**Finding the biaxial strain in the (001) plane that gives ZrHfO4 (Pmmn) a target band gap**

The goal is the biaxial strain in the (001) plane that brings the band gap of ZrHfO4 (Pmmn) to 3.97 eV, within 0.02 eV. We calculate with PBE in CP2K. A run is possible at 0, +0.8, +1.6 and +2.4 %, and at no setting in between or beyond.

The search begins at 0 %, which gives 4.27 eV. A value that is too high at the outermost setting leaves only one direction open. The search therefore tries +1.6 % next and obtains 3.96 eV. This value falls within the tolerance of the target, so the search ends here after two runs.